Finding a wanted band gap among crystals that contain chlorine

Using rVV10 in Quantum ESPRESSO 7.5, I calculate the band gap of one candidate at a time until one of 9 crystals that contain chlorine reaches 2.7 eV, within 0.1 eV. All structures come from an earlier relaxation with PBE+D3(BJ).

The table below gives the mean atomic mass of each candidate, which is known in advance.

| candidate | structure | mean atomic mass (u) |
|---|---|---|
| ScAlCl6 | R3 | 36 |
| Zr2Br3Cl5 | P1 | 60 |
| ZrHfBr4Cl4 | P2 | 73 |
| ZrHfBr7Cl | P1 | 86 |
| ZrHfBr3Cl5 | P1 | 69 |
| ZrHfCl8 | P2 | 55 |
| LuScCl6 | R3 | 54 |
| ZrCl4 | P2/c | 47 |
| Zr2Br5Cl3 | P1 | 69 |

For crystals that contain chlorine, earlier results suggest that the band gap is mostly smaller where the mean atomic mass is higher. I let this guide the search.

The first candidate is ScAlCl6. Its band gap comes out as 3.7 eV. To bring the value down, I go to a crystal with a higher mean atomic mass: ZrHfBr3Cl5 (69 u). It gives 3.0 eV. The linear estimate from the last two results is a mean atomic mass of about 83 u. Among the remaining crystals, ZrHfBr7Cl with 86 u is nearest, and its result is 2.7 eV. That matches the target of 2.7 eV, and I stop after three runs.